Here we search 11 crystals of space group P-62m for a volume per atom of 15.026 Å³. The tolerance is 0.300 Å³. We calculate one candidate after the other with SevenNet-0 in SevenNet 0.13.0. Here is the mean atomic mass of each candidate. These values are already known.

| candidate | mean atomic mass (u) |
|---|---|
| TiReGe | 102 |
| LaMgGa | 78 |
| Mn2As | 62 |
| MnPdAs | 79 |
| ScRhGe | 73 |
| TiNiSi | 45 |
| Zr10Al3As3 | 76 |
| Hg2SnF6 | 70 |
| Ca2PH3O6 | 18 |
| CoNiMo2P2 | 62 |
| ZrHfRe2Si2 | 116 |

We can lean on earlier results for crystals of space group P-62m. In those, crystals with a higher mean atomic mass mostly had a larger volume per atom. The choice follows this trend.

First candidate: ZrHfRe2Si2. Its volume per atom is 16.124 Å³. That is too high. So next we pick a crystal with a lower mean atomic mass: TiReGe, at 102 u. It gives 15.040 Å³. This is the crystal we were looking for.